We look for the biaxial strain in the (110) plane that brings the density of BaZrO3 (cubic perovskite) to 6.011 g/cm³, allowing a deviation of 0.009 g/cm³. The runs are PBE calculations carried out in VASP. Here the available settings are 0, +0.8, +1.6 and +2.4 %, and results exist for no others.

A first calculation at 0 % yields 6.075 g/cm³. We know that stretching a crystal usually lowers its density. With the value so far too high, this tells us to continue with +0.8 %, and that run yields 6.011 g/cm³. The result agrees with 6.011 g/cm³ to within the tolerance, and no further runs are needed.